At which share of P replaced by As does AlP (wurtzite) reach a band gap of 2.437 eV, within 0.007 eV? We settle this with HSE06 calculations done in VASP 6.6.1. The crystal structures were relaxed beforehand with PBE, a different method from the one used for these values. The setup allows runs at 0, 16.7, 66.7, 83.3 and 100 % only, and nothing in between.

The first run, at 83.3 %, gives 2.455 eV. This is too high. A single run says nothing about which way the value moves, so we tried 100 % as well and got 2.438 eV. That result falls inside the tolerance, and the search ends after two runs.